# Setting the band gap of HfPtSe4 (single layer) by means of share of Se replaced by S

The target is a band gap of 0.666 eV for HfPtSe4 (single layer), with a tolerance of 0.020 eV. The setting varied is the share of Se replaced by S. Each run uses PBEsol in Quantum ESPRESSO. Calculations are available only at 0, 12.5, 62.5, 87.5 and 100 %.

The starting point is 100 %. There the value is 1.233 eV. The first run used an extreme setting. Its value was too high. Only settings on one side remain. The next run uses 87.5 %. It gives 1.086 eV. A linear estimate gives about 52 %. The run is made at 62.5 %, as close as the settings allow. The result is 0.891 eV. A linear estimate from the last two runs puts the target near 34 %. The closest setting that can be used is 12.5 %. The run there gives 0.657 eV. The tolerance is met. The search took four runs in total.